Which of 11 crystals that contain zinc has a band gap of 1.60 eV, within 0.09 eV, is determined by calculating the band gap for one candidate at a time with r2SCAN in VASP 6.6.1. All structures had previously been relaxed using PBE. For every candidate, the mean atomic mass is available in advance, as listed here.

| candidate | structure | mean atomic mass (u) |
|---|---|---|
| Zn2CuAu | Heusler | 97.82 |
| MgZn | R-3m | 44.84 |
| Zn3Pt3SnSb | Pmm2 | 127.73 |
| Zn2SiSnO6 | Cm | 37.35 |
| Cu2ZnSnSe4 | I-4 | 78.38 |
| ZnSnSe2 | I4/mcm | 85.51 |
| Zn2GeSnO6 | R3 | 41.81 |
| ZnO | Pm-3n | 40.69 |
| MgZnTe2 | Cm | 86.22 |
| Ca3ZnO4 | Pm-3m | 31.20 |
| Zn5TeSe3S | Imm2 | 72.35 |

A trend is known from earlier results for crystals that contain zinc: a higher mean atomic mass mostly goes with a smaller band gap. It is applied here to guide the choice.

1. The search starts with Cu2ZnSnSe4, which gives 0.00 eV.
2. With the result too low, Ca3ZnO4 is calculated next, as its mean atomic mass of 31.20 u is lower. The value obtained is 1.57 eV.

This is the crystal that was looked for. The search is concluded after two runs.